Among 9 crystals that contain fluorine, we look for a band gap of 1.74 eV within 0.20 eV. Candidates are run one after another, with PBEsol in the unnamed plane-wave code.

For all candidates, the mean atomic mass is known in advance:

| candidate | structure | mean atomic mass (u) |
|---|---|---|
| NaCaF3 | cubic perovskite | 24.0 |
| HgF | I4/mmm | 109.8 |
| KMgF3 | cubic perovskite | 24.1 |
| CsSrF3 | cubic perovskite | 55.5 |
| BaBrF | P4/nmm | 78.7 |
| RbTlF3 | Fm-3m | 69.4 |
| BaBrF | PbFCl type | 78.7 |
| MgF2 | rutile | 20.8 |
| WF2 | rutile | 73.9 |

In crystals that contain fluorine, a smaller band gap mostly goes with a higher mean atomic mass, according to earlier results. This guides the search.

First candidate: BaBrF (PbFCl type), with 4.59 eV.

The value is above the target. We move to a higher mean atomic mass and try HgF (109.8 u), which gives 1.69 eV.

That is the crystal we were after. The search ends.